The question is which strain along [001] under uniaxial stress brings the volume per atom of PdPtTe4 (P2_1/c) to 24.715 Å³, within 0.020 Å³. Each run uses r2SCAN in VASP. Only the settings -2.4, -1.2, 0, +1.2 and +2.4 % are available for runs.

A first calculation at 0 % yields 24.631 Å³. It is known that stretching a crystal usually gives it more volume. With the current value too low, the next setting is +2.4 %, giving 24.777 Å³. On a straight line through the last two points, the target lies at about +1.4 %. A run at the nearest setting, +1.2 %, gives 24.706 Å³. The result lies within tolerance, and the search is complete after three runs.